# Matching a target surface energy within films with (11-20) faces

The question here is which of 12 films with (11-20) faces has a surface energy of 2.05 J/m², within 0.10 J/m². We calculate the surface energy for one candidate at a time with PBEsol in GPAW.

From previous calculations, we already know the mean nearest-neighbour distance of every candidate. They are listed below.

| candidate | crystal structure | film | mean nearest-neighbour distance (Å) |
|---|---|---|---|
| BN(11-20) | wurtzite | 3.8 Å | 1.46 |
| B3AsP2(11-20) | P3m1 | 6.5 Å | 1.93 |
| VGaC2(11-20) | R3m | 9.9 Å | 1.88 |
| Zn2HgTe2Se(11-20) | P3m1 | 4.3 Å | 2.51 |
| AlB2Sb2As(11-20) | P3m1 | 3.8 Å | 2.16 |
| NaCoO2(11-20) | R-3m | 4.3 Å | 1.96 |
| AlInAsP(11-20) | R3m | 8.1 Å | 2.43 |
| MgZn2S3(11-20) | P3m1 | 7.7 Å | 2.29 |
| Cd2HgSeS2(11-20) | P3m1 | 4.2 Å | 2.47 |
| AlCo(11-20) | R-3m | 8.0 Å | 2.42 |
| NbN(11-20) | WC type | 8.8 Å | 2.14 |
| NaBiTe2(11-20) | R3m | 10.5 Å | 2.92 |

In earlier results for films with (11-20) faces, the crystals with a lower surface energy were mostly the ones with a larger mean nearest-neighbour distance, so we use the mean nearest-neighbour distance to guide the search.

We start with NaCoO2(11-20), which gives 1.69 J/m². That is too low. The next candidate, VGaC2(11-20), has a smaller mean nearest-neighbour distance (1.88 Å) and gives 1.98 J/m². This crystal meets the target of 2.05 J/m² within the tolerance, and the search ends.